The biaxial strain in the (001) plane giving a density of 3.63 g/cm³ ± 0.01 g/cm³ for Si3Sn (P-4m2) is sought. Runs are made with r2SCAN in GPAW. Only the settings -0.75, 0, +0.75 and +1.5 % are available for calculation.

At 0 %, 3.60 g/cm³ is obtained. The value so far is too low. Since stretching a crystal usually lowers its density, the next setting was taken on the side this indicates: -0.75 %, which gave 3.63 g/cm³. The result lies within the tolerance of the target, so the search was ended after two runs.